The question addressed here was at which biaxial strain in the (0001) plane the effective electron mass of Si3Ge3N8 (P-6) would equal 0.49 mₑ to within 0.01 mₑ. It was answered with PBEsol calculations in SIESTA 5.4.2. The grid of settings comprised -2, -1, 0, +1 and +2 % only.

Starting at 0 %, we obtained 0.45 mₑ. A second run was needed to determine the direction, because the value was too low. At -1 % it gave 0.47 mₑ. The straight line through the previous two runs crossed the target at about -2.0 %. At -2 %, the setting nearest to this, the value was 0.49 mₑ. This lay close enough to the target of 0.49 mₑ, and the search stopped after three runs.